To settle which share of Sr replaced by Pb yields a density of 8.37 g/cm³ for Sr3MgNb2O9 (P-3m1), within 0.10 g/cm³, a series of r2SCAN+rVV10 calculations was run in the unnamed code. Runs are available at 0, 33.3, 66.7 and 100 % and at no other settings.

The search begins at 0 %, where the result is 5.36 g/cm³. Since the opening run was already at an extreme setting and fell short, the search could only move in one direction from there. It turned next to 66.7 %, which yields 7.36 g/cm³.

That moved in the right direction without quite getting there, and a run further on at 100 % gives 8.34 g/cm³. That is within the tolerance, so the search ends there, after three runs.